### Screening sheets that contain chlorine by their ionisation energy

In this example we search among 13 sheets that contain chlorine. The goal is an ionisation energy of 8.555 eV, within 0.100 eV. We run HSE06 calculations in VASP 6.6.1, one candidate after another. All structures had been relaxed in advance. That relaxation used PBE, a different method. Before we start, let us look at what is known. Earlier calculations provide the band gap of each candidate. The table lists them.

```
candidate	band gap (eV)
CdHgCl4	4.0
CaCdCl4	5.5
In2ICl	2.6
Pb3Br4Cl2	3.8
TiCl3	2.6
CuAuCl2O4	1.8
CuCl	3.3
FeCl3	2.9
Cu2Te4BrCl	1.8
GaCl3	5.3
LiAlCl4	6.0
MgZnCd2Cl8	5.6
MnCl2	4.8
```

Earlier work on sheets that contain chlorine gives us a hint. If the band gap is larger, the ionisation energy is mostly higher as well. We follow this hint when choosing.

Our first choice is In2ICl. For it we obtain 5.185 eV. This falls short of the target. Next we look for a larger band gap. We take LiAlCl4, whose band gap is 6.0 eV. It yields 8.607 eV. This crystal is the one we wanted. The search ends after two runs.